This search covers 12 crystals that contain molybdenum. The aim is a mean nearest-neighbour distance of 1.809 Å, within 0.020 Å, calculated with PBE+D3(BJ) in VASP 6.6.1, one crystal after another. Known beforehand for all candidates, the mean atomic mass is:

```
candidate    structure  mean atomic mass (u)
VWMo2S3O5           Cm                  50.2
TaMoN2Cl2        P-6m2                  62.6
Ti2MoSnS8         P3m1                  47.2
Mo4Te3Se3S2       P3m1                  89.0
TaW2MoS8          Pmm2                  75.1
ReMo3Se2S6          Cm                  68.7
WMo3Te7Se           Pm                 120.3
NbPtMo2S8        P-6m2                  61.4
Mo3Se2S4            Cm                  63.8
NbW2MoSe8        P-6m2                  99.0
PtMoS4           P-3m1                  69.9
MoSnTeO8          P3m1                  42.8
```

Earlier results for crystals that contain molybdenum show that those with a higher mean atomic mass mostly have a larger mean nearest-neighbour distance. This guides the choice of candidates.

We begin the search at TaMoN2Cl2, which yields 2.289 Å. Too high. We pick Ti2MoSnS8 with a lower mean atomic mass of 47.2 u and obtain 2.464 Å. Ti2MoSnS8 breaks the expected trend and moves the value away from the target. We note that the mean atomic mass is not everything and continue. We need a lower value and turn to MoSnTeO8, with a lower mean atomic mass of 42.8 u. It returns 1.813 Å. The result meets the target of 1.809 Å, so this crystal is the answer.